At which biaxial strain in the (001) plane does the density of Al3Cu4 (C2/m) come to 6.333 g/cm³, within 0.008 g/cm³? Runs with PBEsol in VASP were made to find out. No runs were possible between or beyond the listed settings, which were -2, -1, 0, +1 and +2 %.

A first run at 0 % gave 6.211 g/cm³. With the value so far too low, the search moved to the side indicated by the physics, because stretching a crystal usually lowers its density. The run at -1 % gave 6.266 g/cm³. A straight line through the last two runs reached the target at about -2.2 %. The nearest setting available, -2 %, gave 6.331 g/cm³. This was close enough to 6.333 g/cm³, and the search was closed after three runs.